Search among films that contain indium for a target ionisation energy

I looked among 14 films that contain indium for an ionisation energy of 6.0 eV, within 0.1 eV. The ionisation energy was calculated for one candidate after another, with LAK in VASP. All calculations start from structures that I relaxed earlier with r2SCAN.

Earlier calculations give the band gap of all candidates, as listed below.

```
candidate         crystal structure    film  band gap (eV)
Al3GaInP5(11-20)                R3m   7.8 Å           1.97
InBiTe2(11-20)                 R-3m   9.0 Å           0.36
AlIn2Sb3(11-20)                P3m1   9.1 Å           1.12
InHO2(100)                   Pmn2_1  10.0 Å           2.23
NaInSe2(11-20)                 R-3m   7.9 Å           2.52
GaIn4As5(11-20)                 R3m   6.4 Å           0.83
InSb(110)               zinc blende  11.5 Å           0.89
Al2InBi2As(010)                  Cm   8.9 Å           1.03
In2O3(0001)                    R-3c   9.7 Å           2.09
AlIn2As3(010)                  Imm2  18.9 Å           1.44
InAs(110)               zinc blende  17.2 Å           0.99
AlInSbP(11-20)                 P3m1   8.5 Å           1.77
InAlN2(010)                  Pna2_1  10.0 Å           1.75
In3SbAsP(100)                  Imm2   6.5 Å           0.50
```

I relied on a trend seen in earlier results for films that contain indium: where the band gap is larger, the ionisation energy is mostly higher as well.

1. A first run for AlIn2Sb3(11-20) gives 4.8 eV.
2. The result lies below the target, so the next candidate was InHO2(100), with a larger band gap of 2.23 eV. Its result is 6.7 eV.
3. The linear estimate from the last two results is a band gap of about 1.82 eV. Among the remaining crystals, AlInSbP(11-20) with 1.77 eV is nearest, and its result is 5.4 eV.
4. A straight line through the last two results puts the target at a band gap of about 1.98 eV. Of the remaining candidates, Al3GaInP5(11-20) comes closest (1.97 eV), and it gives 6.0 eV.

This crystal is the one I was looking for.